This section seeks the biaxial strain in the (0001) plane for which GaInS2 (R3m) attains a maximum zone-centre phonon frequency without LO shift of 314.98 cm⁻¹, allowing a deviation of 1.00 cm⁻¹. The maximum zone-centre phonon frequency without LO shift is calculated with MACE-MPA-0+D3(BJ) using MACE. Runs were possible at -2, -1, 0, +1 and +2 % only, and the discussion below is confined to these settings.

Beginning at 0 %, the first run returns 321.72 cm⁻¹. As the value exceeds the target and the direction of change is not yet known, a second run is carried out at -2 %. It gives 335.51 cm⁻¹. Drawing a straight line through the two most recent results, the target would be met at approximately +1.0 %. The calculation is therefore made at +1 %, the nearest available setting, and gives 314.29 cm⁻¹. This is sufficiently close to the target value of 314.98 cm⁻¹, and the search ends here.